### Finding a target net spin moment per atom outside the frozen 4f shells among crystals of space group Im-3

Which of 14 crystals of space group Im-3 has a net spin moment per atom outside the frozen 4f shells of 0.327 μB, within 0.020 μB? The net spin moment per atom outside the frozen 4f shells is calculated for one candidate at a time with PBE in VASP 6.6.1.

Candidates and their volume per atom, from prior calculations:

```
candidate  volume per atom (Å³)
PrFe4As12                  17.2
LiHo12Mn6                  24.0
PrFe4Sb12                  22.8
HoFe4As12                  17.0
DyNi4P12                   14.5
ErFe4Sn12                  23.8
NdFe4Sb12                  22.8
Tb12Mn6Pb                  24.7
PrFe4P12                   14.0
Nd12Mn6Ga                  26.5
TbFe4P12                   13.9
Pr12Ni6Pb                  27.6
HoMn4As12                  17.8
TbFe4Sb12                  22.7
```

The choice follows a trend seen in earlier results for crystals of space group Im-3: where the volume per atom is larger, the net spin moment per atom outside the frozen 4f shells is mostly larger.

Run 1 is NdFe4Sb12. Its net spin moment per atom outside the frozen 4f shells is 0.057 μB. The value is below the target, so Nd12Mn6Ga comes next. Its volume per atom, 26.5 Å³, is larger, and its result is 0.465 μB. Joining the last two results by a straight line, the target corresponds to a volume per atom near 25.2 Å³. Next is Tb12Mn6Pb, at 24.7 Å³, giving 0.463 μB. The result exceeds the target. Next is a crystal with a smaller volume per atom, ErFe4Sn12 (23.8 Å³), which gives 0.334 μB. This is the crystal sought, and the search ends.